Screening of crystals that contain gallium for a target band gap

Which of 11 crystals that contain gallium has a band gap of 1.25 eV, within 0.07 eV? Candidates are calculated one after another with B3LYP, run in VASP. Structures were relaxed beforehand with HSE06, not with the method used here. Each candidate's mean atomic mass is known from the start. The values are as follows.

```
candidate,structure,mean atomic mass (u)
Al4GaSb2AsP2,C2,55.80
Al8Ga2SbAs5P4,C2,48.78
GaP,wurtzite,50.35
Ga2SbP,Pmc2_1,73.05
GaSb,wurtzite,95.74
Ga8Sb7P,P3m1,90.07
Al4GaSb3P2,Imm2,60.49
Al8Ga2Sb5AsP4,C2,58.15
Al4GaAs3P2,Imm2,46.44
GaCuO2,R-3m,41.32
Ga4SbP3,P6_3mc,61.70
```

Earlier results for crystals that contain gallium show that those with a higher mean atomic mass mostly have a smaller band gap. This was used to guide the choice.

The search starts with Al4GaAs3P2, for which a band gap of 2.67 eV is obtained.

The result is too high, so a crystal with a higher mean atomic mass is taken next: Ga8Sb7P, with 90.07 u. It gives 0.76 eV.

The last two results, joined by a straight line, point to a mean atomic mass of about 78.88 u. Nearest among those left is Ga2SbP (73.05 u), which gives 1.23 eV.

The crystal sought has been found.